For 11 crystals of space group Pc, the task is to find one whose bulk modulus equals 225.15 GPa within 7.00 GPa, by calculating the bulk modulus of single candidates in UPET 0.3.1 with PET-MAD-S 1.6.

The mean nearest-neighbour distance of each candidate is known from earlier calculations and is listed below.

```
candidate,mean nearest-neighbour distance (Å)
HfTiS4,2.4465
CdPdP4,2.2911
Ru2SnSeS2,2.3779
HfWO5,1.8778
HfWO4,2.0328
HfTiTe4,2.8226
AlGaPN,2.0392
HfTiSe4,2.5780
CdCu2SnSe2S2,2.3773
Mg2GeSnN4,1.9411
TaNbN2,2.2063
```

In earlier results for crystals of space group Pc, the mean nearest-neighbour distance and the bulk modulus mostly move in opposite directions: a larger mean nearest-neighbour distance goes with a lower bulk modulus. This trend is used in selecting the next candidate. A first calculation for HfTiSe4 gave a bulk modulus of 86.41 GPa. Being below the target, the result points to a smaller mean nearest-neighbour distance. For HfWO4 (mean nearest-neighbour distance 2.0328 Å), the calculation gave 226.03 GPa. This is within the tolerance of the target, so this crystal is the one sought, and the search was ended after two runs.